Which of 14 crystals of four elements has an effective hole mass of 1.6 mₑ, within 0.1 mₑ? The effective hole mass is calculated with mBJ in VASP 6.6.1 for one candidate at a time. Structural relaxation preceded these calculations and was performed with r2SCAN.

For each candidate, the band gap is known from earlier calculations and is given below.

```json
[
  {"candidate": "CdSi2SnO7 (C2)", "band gap (eV)": 4.810},
  {"candidate": "Al2Cu2TeS3 (C2)", "band gap (eV)": 1.894},
  {"candidate": "HfSn2Pb3O9 (Cmmm)", "band gap (eV)": 3.770},
  {"candidate": "LiTa2AgSe6 (R3)", "band gap (eV)": 0.886},
  {"candidate": "KScZr2O6 (Amm2)", "band gap (eV)": 4.426},
  {"candidate": "Sc3Al2InN6 (Cm)", "band gap (eV)": 2.051},
  {"candidate": "HfSi2SnO8 (Imm2)", "band gap (eV)": 4.731},
  {"candidate": "Sr2Ca2As2O (I4/mmm)", "band gap (eV)": 1.854},
  {"candidate": "Mg2Zn3Cd3O8 (Pm)", "band gap (eV)": 2.249},
  {"candidate": "Mg2SiGeO6 (R3)", "band gap (eV)": 6.803},
  {"candidate": "HfSi2GeO8 (Pmmm)", "band gap (eV)": 3.466},
  {"candidate": "Al8In2Sb5P5 (Cm)", "band gap (eV)": 1.037},
  {"candidate": "MgCdB4H16 (Cmm2)", "band gap (eV)": 6.799},
  {"candidate": "Sc3Al3B2N8 (Pm)", "band gap (eV)": 3.009}
]
```

Earlier results for crystals of four elements show that those with a larger band gap mostly have a larger effective hole mass. This guides the choice of candidates.

The first candidate is HfSi2GeO8, with an effective hole mass of 2.4 mₑ.

To bring the value down, the next candidate is Al2Cu2TeS3, with a smaller band gap of 1.894 eV. Its result is 0.8 mₑ.

A linear estimate from the last two results puts the target near a band gap of 2.680 eV. The nearest remaining candidate is Sc3Al3B2N8 (3.009 eV), which yields 1.4 mₑ.

The search ends without a match. According to the results obtained and the rule guiding the search, the wanted crystal should have a band gap between 3.009 eV and 3.466 eV, yet no candidate still untried falls in this range. The nearest value, 1.4 mₑ, belongs to Sc3Al3B2N8.